Finding the strain along [0001] under uniaxial stress that gives ZrHfWC (P-6m2) the right density

At what strain along [0001] under uniaxial stress does ZrHfWC (P-6m2) arrive at a density of 11.96 g/cm³, give or take 0.01 g/cm³? The search below answers this with r2SCAN calculations in GPAW. Because runs can only be performed at -3, -2, -1 and 0 %, the question comes down to choosing among these settings.

A first calculation at −2 % yields 11.91 g/cm³. So far the result is too low. Physics offers a guide here: stretching a crystal usually lowers its density. Following that hint, the next run uses −3 % and yields 11.97 g/cm³. The result sits close enough to the target to count as a hit, and the search finishes after two runs. To reach exactly 11.96 g/cm³, interpolation between the runs points to about −2.83 %.